## Finding the biaxial strain in the (010) plane that gives B6PN5 (Cm) a chosen minimum direct gap

We want to know at which biaxial strain in the (010) plane the minimum direct gap of B6PN5 (Cm) reaches 3.25 eV, within 0.08 eV. We answer this with GFN1-xTB calculations in tblite. Runs are available at -2, -1, 0, +1 and +2 % and at no other settings.

The search opens with a run at 0 %, which gives 4.22 eV.

The result is higher than wanted. Which way to move is not yet known from one run, so the next calculation is at -1 %. It gives 4.60 eV.

Drawing a straight line through the last two points puts the target near +2.6 %. We run the closest available setting, +2 %, and obtain 3.24 eV.

This is within the tolerance, so the search is complete.